The task is to find out at which thickness of a film with (100) faces the mean nearest-neighbour distance of Sc3Al2N5 (C2/m) equals 1.9841 Å, within 0.0006 Å, using calculations with r2SCAN in the unnamed plane-wave code. We can only run the calculations at the following settings: 3.5, 6.9, 10.4 and 13.9 Å. Values in between are not available.

For a start, we try 10.4 Å, which gives 2.0259 Å. The result is too high, but a single run does not show which way to move. A second run at 13.9 Å gives 2.0266 Å. The last change went in the wrong direction. On the other side, at 3.5 Å, the result is 1.9824 Å. Since the results at 3.5 Å and 10.4 Å are on either side of the target, we pick 6.9 Å, between the two. This gives 1.9838 Å. That is close enough to the target of 1.9841 Å, so the search stops here after four runs.